Selecting among crystals of three elements by their Debye temperature

We searched 11 crystals of three elements for a Debye temperature of 527 K (within 10 K). The Debye temperature of each candidate was computed in turn with LDA in VASP 6.6.1.

We start from the volume per atom values of the candidates, which earlier calculations have already provided.

```
candidate     structure  volume per atom (Å³)
Cd4Te3S            Pmm2                30.603
InPS4               I-4                22.633
Ti2MnCr         Heusler                12.602
AlTlSe2          I4/mcm                24.334
Au4S3O3              C2                16.240
Mg4Te3Se          P-43m                30.591
Zn5TeSe4            R3m                22.745
AlCuRh     half-Heusler                14.437
LiBS2              P3m1                14.335
TiSiO4             Cmmm                 8.924
NbAlRu2          P4/mmm                14.117
```

Among crystals of three elements, a larger volume per atom has mostly gone together with a lower Debye temperature in earlier results. This trend guides which candidate we try next.

1. Calculating AlTlSe2 first, we find a Debye temperature of 194 K.
2. Since the value is too low, the next candidate should have a smaller volume per atom. We chose Ti2MnCr, with 12.602 Å³, and found 340 K.
3. To bring the result up, we pick a crystal with a smaller volume per atom, namely TiSiO4 (8.924 Å³), and obtain 952 K.

At this point the search ends without a match. Going by the results so far and the rule that guided the search, the crystal we are looking for should have a volume per atom between 8.924 Å³ and 12.602 Å³, yet none of the untried candidates falls in that range. The closest we came was Ti2MnCr, with 340 K.